To find a crystal among 11 crystals of the WC type with a mean nearest-neighbour distance of 2.2362 Å (within 0.0200 Å), candidates were calculated one after another at the SCAN level using VASP. For every candidate, the mean atomic mass was available beforehand and is given below.

```
candidate  mean atomic mass (u)
MoAs                         85
TaAs                        128
TiTe                         88
CoW                         121
TaN                          97
AgIr                        150
TaP                         106
GaN                          42
NbN                          53
HfTe                        153
RuW                         142
```

Since earlier results for crystals of the WC type show that a higher mean atomic mass mostly goes with a larger mean nearest-neighbour distance, the candidates are chosen with this in mind.

The search starts with GaN, which yields a mean nearest-neighbour distance of 2.1511 Å. Since the result falls short of the target, we moved to a higher mean atomic mass and calculated NbN (53 u), obtaining 2.2270 Å. As this value agrees with 2.2362 Å within the tolerance, this is the crystal sought, and the search ends here.